For Eu (bcc), the question is which pressure gives a shortest interatomic distance of 3.78 Å, with a tolerance of 0.03 Å. The runs use PBEsol in the unnamed plane-wave code. Calculations are available only at -2, -1, 0, 0.3, 0.7, 1.5, 3, 5, 7.5 and 10 GPa.

The calculation at 1.5 GPa, the first in the series, gives 3.57 Å. So far the value is too low. It is known that pressure usually brings the atoms closer together, and this points to -1 GPa as the next setting. The calculation there gives 3.76 Å. The result is within the tolerance, and with that the search is complete after two runs.